We looked among 10 crystals that contain zirconium for one whose Debye temperature came to 628.9 K, within 10.0 K, calculating one candidate after another with PET-OMat-S in UPET.

Below are the candidates together with their mean nearest-neighbour distance, as found in earlier calculations.

| candidate | structure | mean nearest-neighbour distance (Å) |
|---|---|---|
| ZrVMnOs | F-43m | 2.69 |
| ZrSiGe2 | Amm2 | 2.53 |
| Zr2Ti2VN5 | Immm | 2.16 |
| ZrTaC2 | P-3m1 | 2.28 |
| ZrAl2Cu | P4/nmm | 2.73 |
| ScZrHf2N | Cmcm | 2.39 |
| Zr5CN4 | R-3m | 2.30 |
| Zr2NbCN2 | P3m1 | 2.26 |
| Zr2Hf2CN3 | R3m | 2.28 |
| ZrTiW2Si4 | Pmm2 | 2.59 |

For crystals that contain zirconium, earlier results suggested that a larger mean nearest-neighbour distance usually meant a lower Debye temperature, so the search followed that lead. ZrSiGe2 was calculated first. Its Debye temperature came to 326.6 K. Since the value was below the target, Zr2Ti2VN5 was tried next, with a smaller mean nearest-neighbour distance of 2.16 Å. The result was 687.0 K. Joining the last two results with a straight line suggested a mean nearest-neighbour distance near 2.22 Å. Zr2NbCN2, at 2.26 Å, was the nearest remaining choice and gave 631.8 K. The match was close enough to 628.9 K, and the search among the crystals ended with this one.